Finding the biaxial strain in the (0001) plane that gives Fe3Co10Pt (P3m1) a target mean nearest-neighbour distance

The aim is to find the biaxial strain in the (0001) plane at which Fe3Co10Pt (P3m1) has a mean nearest-neighbour distance of 2.454 Å to within 0.001 Å, using PET-OMat-S in UPET. Calculations can only be run at the following settings: -2, -1, 0, +1 and +2 %.

Starting at 0 %, we obtain 2.472 Å. The value so far is too high. Since stretching a crystal usually moves its atoms apart, the next run uses -1 %, which gives 2.463 Å.

A straight line through the last two runs reaches the target at about -2.0 %. The nearest available setting is -2 %, which gives 2.454 Å. That meets the tolerance, and the search finishes after three runs.